The aim is to find the pressure at which the minimum direct gap of SrSnS3 (R3m) reaches 0.579 eV, to within 0.007 eV. The minimum direct gap is calculated with LDA in VASP. The geometries were taken from an earlier relaxation with PBE. Calculations are available only at the following settings: 0, 1, 2 and 3 GPa.

The first setting tried is 0 GPa, and the value there is 0.525 eV. The first run was made at a setting at one end of the range, and its value was too low, so only settings on one side remain. The next run therefore uses 1 GPa, which gives 0.576 eV. The result agrees with the target of 0.579 eV within the tolerance, so the search stops here.